Which of the crystals of three elements reaches a chosen Young's modulus

Using PET-MAD-S 1.6 in UPET 0.3.1, we calculate the Young's modulus of 12 crystals of three elements one after the other until one reaches 92.90 GPa within 10.00 GPa.

For each candidate, the mean nearest-neighbour distance is already known from previous calculations. The table collects these values.

| candidate | mean nearest-neighbour distance (Å) |
|---|---|
| Al4As3P (P-4m2) | 2.43 |
| Ba3Al2Pb2 (Immm) | 3.11 |
| TaNbC (P31m) | 2.18 |
| BaCd2As2 (P-3m1) | 2.86 |
| WMoO6 (P2_1/m) | 1.80 |
| W10Si5Ge (Fmm2) | 2.51 |
| InCu2Au (P4/mmm) | 2.76 |
| Zr4Hf3N7 (Immm) | 2.26 |
| Nb6BiSb (Pm-3) | 2.71 |
| BeGeAs2 (P3m1) | 2.32 |
| W2MoS9 (Cmmm) | 2.33 |
| SnPb2C3 (Imm2) | 2.22 |

The choice of the next candidate follows a trend seen in earlier results for crystals of three elements: a larger mean nearest-neighbour distance mostly comes with a lower Young's modulus. For Ba3Al2Pb2, our first candidate, the calculation yields 48.81 GPa. Since the result falls short of the target, the next candidate has a smaller mean nearest-neighbour distance. We take BaCd2As2 (2.86 Å) and find 69.33 GPa. A linear estimate from the last two results places the target near a mean nearest-neighbour distance of 2.57 Å. We take W10Si5Ge, the closest of those left at 2.51 Å, and obtain 325.29 GPa. From a linear estimate through the last two points, the target requires a mean nearest-neighbour distance near 2.83 Å. The nearest remaining candidate is InCu2Au, at 2.76 Å, which gives 86.09 GPa. Here the result agrees with the target of 92.90 GPa, which identifies this crystal as the one sought.